At which biaxial strain in the (0001) plane does GaBP2 (P3m1) have a minimum direct gap of 1.488 eV, within 0.009 eV? We answer this question with GLLB-SC calculations in GPAW. The crystal structures come from an earlier relaxation with PBEsol. Only the settings -1.6, -0.8, 0, +0.8 and +1.6 % are open to us for calculations.

The search starts at 0 %, where the result is 1.435 eV. Because the result is too low and one run gives no direction, we add a run at +0.8 %, which yields 1.385 eV. A linear estimate from the last two points puts the target at about -0.85 %. The closest setting available is -0.8 %, and it yields 1.482 eV. This lies within the tolerance of the target, so the search ends after three runs.

Here are all the runs described above, listed from first to last:

<table>
<tr><th>strain (%)</th><th>minimum direct gap (eV)</th></tr>
<tr><td>0</td><td>1.435</td></tr>
<tr><td>0.8</td><td>1.385</td></tr>
<tr><td>-0.8</td><td>1.482</td></tr>
</table>